Our target is a volume per atom of 13.07 Å³ for SrCaTiPbO6 (I-4), within 0.02 Å³. We vary the biaxial strain in the (001) plane and calculate each setting with MACE-MPA-0 in MACE. At present the workflow accepts just the settings -2.25, -1.5, -0.75 and 0 %.

The first result is 13.33 Å³, at 0 %. The result so far is too high. Since stretching a crystal usually gives it more volume, the search moves to −0.75 %, which gives 13.20 Å³.

A linear estimate from the last two runs puts the target near −1.50 %. We run the nearest available setting, −1.5 %, and get 13.08 Å³. This lies within the tolerance, and the search closes after three runs.